Using GPAW 26.7.0 at the PBE level, I search 13 bismuth-doped crystals for a substitution energy of 0.759 eV, with a tolerance of 0.100 eV, calculating one candidate at a time.

For each candidate, earlier calculations provide the distance to the site's neighbours, which I list below.

```json
[
  {"candidate": "Si2Ge3SnN8", "crystal structure": "Pm", "defect": "Bi-doped, cell of 28 atoms", "mean distance to neighbours (Å)": 2.17},
  {"candidate": "Ge2SnTe3", "crystal structure": "Cm", "defect": "Bi-doped, cell of 24 atoms", "mean distance to neighbours (Å)": 3.21},
  {"candidate": "CdTe", "crystal structure": "C2", "defect": "Bi-doped, −1.5% biaxial strain in the (10-10) plane, cell of 24 atoms", "mean distance to neighbours (Å)": 3.13},
  {"candidate": "Si2Ge3Sn", "crystal structure": "I-4m2", "defect": "Bi-doped, cell of 30 atoms", "mean distance to neighbours (Å)": 2.75},
  {"candidate": "SnSe2", "crystal structure": "I4_1/amd", "defect": "Bi-doped, cell of 24 atoms", "mean distance to neighbours (Å)": 2.90},
  {"candidate": "Si4SnC5", "crystal structure": "P3m1", "defect": "Bi-doped, cell of 40 atoms", "mean distance to neighbours (Å)": 2.25},
  {"candidate": "CaMgF4", "crystal structure": "P4/mmm", "defect": "Bi-doped, cell of 24 atoms", "mean distance to neighbours (Å)": 2.49},
  {"candidate": "YAl2Ge2", "crystal structure": "P-3m1", "defect": "Bi-doped, cell of 30 atoms", "mean distance to neighbours (Å)": 2.81},
  {"candidate": "KMgAs", "crystal structure": "Pmmn", "defect": "Bi-doped, −3% biaxial strain in the (100) plane, cell of 24 atoms", "mean distance to neighbours (Å)": 2.95},
  {"candidate": "TaSiC2", "crystal structure": "P3m1", "defect": "Bi-doped, cell of 36 atoms", "mean distance to neighbours (Å)": 2.30},
  {"candidate": "Ni2SiO4", "crystal structure": "spinel", "defect": "Bi-doped, cell of 28 atoms", "mean distance to neighbours (Å)": 2.31},
  {"candidate": "ZnSe", "crystal structure": "I-4m2", "defect": "Bi-doped, −1% biaxial strain in the (001) plane, cell of 32 atoms", "mean distance to neighbours (Å)": 2.64},
  {"candidate": "Si7Ge", "crystal structure": "Pm", "defect": "Bi-doped, cell of 32 atoms", "mean distance to neighbours (Å)": 2.67}
]
```

For bismuth-doped crystals, earlier results indicate that the substitution energy is mostly lower where the distance to the site's neighbours is larger. This guides my choice. Bi-doped CaMgF4 is calculated first and gives 7.770 eV. The value lies above the target, so I select Bi-doped Ge2SnTe3, with a larger distance to the site's neighbours of 3.21 Å. I find 0.742 eV. This crystal matches the target of 0.759 eV within the tolerance, so it is the one I was looking for. The search took two runs.